Question: which pressure gives NaYS2 (R-3m) a bulk modulus of 57.68 GPa, to within 0.50 GPa? Runs with Quantum ESPRESSO 7.5 at the PBEsol level settle it. No setting other than 0, 0.5, 1 and 2 GPa can be run.

At 0 GPa, the starting value is 48.69 GPa. Since the first run was already at an end of the range and came out too low, all remaining settings lie on one side. 1 GPa is next and gives 53.29 GPa. A straight line through the last two runs reaches the target near 1.95 GPa. The nearest available setting, 2 GPa, gives 57.80 GPa. That matches 57.68 GPa within tolerance, so the search stops here, after three runs.